Pressure needed for the target lattice parameter b of Si5Ge2 (Cm)

Using MACE-MPA-0 in MACE 0.3.16, we search for the pressure at which the lattice parameter b of Si5Ge2 (Cm) equals 3.8952 Å within 0.0020 Å. The available settings are limited to 0, 1, 2 and 3 GPa.

We start at 0 GPa and obtain 3.9115 Å. The value so far is too high. Since pressure usually shortens the lattice parameters, the next run used 2 GPa, which gave 3.8813 Å. The last two runs, joined by a straight line, point to about 1.1 GPa. The nearest setting available is 1 GPa, which gives 3.8959 Å. The result meets the target of 3.8952 Å within tolerance, and the search is complete.

All runs described above, in the order made:

```
pressure (GPa)   b (Å)
0               3.9115
2               3.8813
1               3.8959
```